### Searching films that contain cobalt for a target density of states near the Fermi level

The aim was to identify which of 12 films that contain cobalt had a density of states near the Fermi level of 1.107 states/eV per atom within 0.040 states/eV per atom. Candidates were calculated one after the other with PBEsol in VASP.

Values of the mean nearest-neighbour distance from earlier calculations were available for all candidates and are given below.

\begin{tabular}{lrrr}
\hline
candidate & crystal structure & film & mean nearest-neighbour distance (Å) \\
\hline
CoIr2(100) & Immm & 6.7 Å & 2.518 \\
AlCo2Pt(110) & Pmmm & 6.4 Å & 2.481 \\
SrCo2As2(101) & I4/mmm & 3.7 Å & 2.407 \\
CoNi2Si6(001) & Immm & 22.6 Å & 2.297 \\
CoMoSi(110) & half-Heusler & 9.7 Å & 2.310 \\
Co2Ni3(001) & Immm & 6.1 Å & 2.354 \\
CoNiPt(11-20) & P3m1 & 3.9 Å & 2.381 \\
Fe2CoO3(001) & – & 13 Å, Fe at the surface & 2.071 \\
ZnCo2Sn(110) & P4/mmm & 4.3 Å & 2.486 \\
CoNi2PtSi4(001) & P2\_1/m & 7.7 Å & 2.302 \\
Ta2Co9Mo(0001) & R-3m & 6.1 Å & 2.461 \\
CoNiGe2(010) & Pmn2\_1 & 10.5 Å & 2.333 \\
\hline
\end{tabular}

Candidates were chosen according to earlier findings for films that contain cobalt, in which a larger mean nearest-neighbour distance mostly accompanied a higher density of states near the Fermi level.

The calculation for CoNi2PtSi4(001), the first candidate, yielded 0.459 states/eV per atom. To raise the result, we selected AlCo2Pt(110), whose mean nearest-neighbour distance of 2.481 Å was larger, and obtained 1.286 states/eV per atom. The last two results, joined by a straight line, pointed to a mean nearest-neighbour distance of about 2.442 Å. Among those left, Ta2Co9Mo(0001) was closest at 2.461 Å, and it gave 1.559 states/eV per atom. With Ta2Co9Mo(0001), the result moved in the wrong direction, which indicated that the mean nearest-neighbour distance was not all that counted. Further candidates were calculated. To lower the result, we selected Co2Ni3(001), whose mean nearest-neighbour distance of 2.354 Å was smaller, and obtained 1.083 states/eV per atom. The result met the target of 1.107 states/eV per atom within the tolerance, and this crystal was taken as the one sought.